**A search over crystals that contain sodium for a chosen maximum zone-centre phonon frequency without LO shift**

In this exercise we look among 9 crystals that contain sodium for one with a maximum zone-centre phonon frequency without LO shift of 302.69 cm⁻¹, within 30.00 cm⁻¹. The maximum zone-centre phonon frequency without LO shift is calculated for one candidate at a time with PBEsol in VASP. The following table shows the mean nearest-neighbour distance for each candidate, as obtained in earlier calculations.

```
candidate  structure  mean nearest-neighbour distance (Å)
NaNO3           R-3c                                 1.49
NaSbS2          R-3m                                 2.79
NaSbN2          R-3m                                 2.25
NaH         P6_3/mmc                                 2.28
NaLiTa2O6       Amm2                                 1.98
NaZnO4          P2/m                                 1.67
NaAgCl2         R-3m                                 2.75
NaNbO3           R3m                                 2.02
NaLiZnS2       I-4m2                                 2.53
```

We can guide the search with a trend seen in earlier results for crystals that contain sodium: where the mean nearest-neighbour distance is larger, the maximum zone-centre phonon frequency without LO shift is mostly lower.

1. As a first candidate we take NaZnO4, which gives 1044.43 cm⁻¹.
2. Since we are above the target, the next candidate should have a larger mean nearest-neighbour distance. We choose NaAgCl2, whose mean nearest-neighbour distance is 2.75 Å, and get 186.15 cm⁻¹.
3. From the last two results, a linear estimate gives a mean nearest-neighbour distance of roughly 2.60 Å. Among the candidates left, NaLiZnS2 is nearest with 2.53 Å. The result is 450.15 cm⁻¹.

We were looking for a crystal that meets the target of 302.69 cm⁻¹, and three runs have not produced one. Following the rule that guided the search and taking the results so far into account, such a crystal would need a mean nearest-neighbour distance somewhere between 2.53 Å and 2.75 Å. None of the candidates still untried lies in that range, so the search closes here, with the 186.15 cm⁻¹ of NaAgCl2 as the closest result.